We search 13 films with (10-10) faces for one with a work function of 4.396 eV, within 0.100 eV. One candidate at a time is calculated with PBEsol in VASP. Before choosing, we collect what is already known. Earlier calculations provide the mean nearest-neighbour distance for each candidate:

| candidate | crystal structure | film | mean nearest-neighbour distance (Å) |
|---|---|---|---|
| ScHf5(10-10) | P-62m | 9.5 Å | 3.007 |
| Zn(10-10) | – | 12 Å, Zn at the surface | 2.642 |
| Cr3NiSb4(10-10) | P-3m1 | 3.4 Å | 2.496 |
| Ta2WAsN2(10-10) | – | 9 Å, As at the surface | 2.152 |
| CoRh(10-10) | NiAs type | 9.0 Å | 2.506 |
| CuO(10-10) | wurtzite | 8.0 Å | 1.870 |
| Hf3W(10-10) | – | 11 Å, W at the surface | 2.831 |
| LiC6(10-10) | P6/mmm | 3.7 Å | 1.466 |
| CuAuSb2(10-10) | P-3m1 | 11.1 Å | 2.640 |
| Sc2Al(10-10) | P6_3/mmc | 16.8 Å | 2.856 |
| LaZnNi(10-10) | P-62m | 18.5 Å | 2.676 |
| Mg10CdPb(10-10) | P-62m | 14.3 Å | 3.075 |
| Rh7Ge2Pb5(10-10) | – | 11 Å, Ge at the surface | 2.590 |

Among films with (10-10) faces, a larger mean nearest-neighbour distance mostly goes with a smaller work function, as earlier results show. We use this to choose among the candidates.

The first calculation is for Mg10CdPb(10-10) and gives 3.474 eV. The value is short of the target, so a crystal with a smaller mean nearest-neighbour distance comes next. For Zn(10-10), with 2.642 Å, the result is 4.395 eV. The result lies within the tolerance around the target, which makes this crystal the answer to the search.